### Target density of states near the Fermi level of W (bcc) and the corresponding thickness of a film with (110) faces

Calculations with BLYP+SOC in VASP were used to find the thickness of a film with (110) faces at which W (bcc) attains a density of states near the Fermi level of 0.90 states/eV per atom, within 0.01 states/eV per atom. The structures used had been relaxed beforehand with PBEsol. The settings available for the runs are limited to 4.5, 6.7, 8.9 and 11.2 Å.

Initially, a value of 0.97 states/eV per atom was obtained at 4.5 Å. With the first run placed at the end of the range and its value found to be too high, the settings on one side were excluded. The calculation at 8.9 Å followed and gave 0.74 states/eV per atom. Since the target falls between the values obtained at 4.5 Å and 8.9 Å, the next run was placed at 6.7 Å, giving 0.90 states/eV per atom. At 6.7 Å, the result of 0.90 states/eV per atom satisfies the target of 0.90 states/eV per atom, so that three runs sufficed.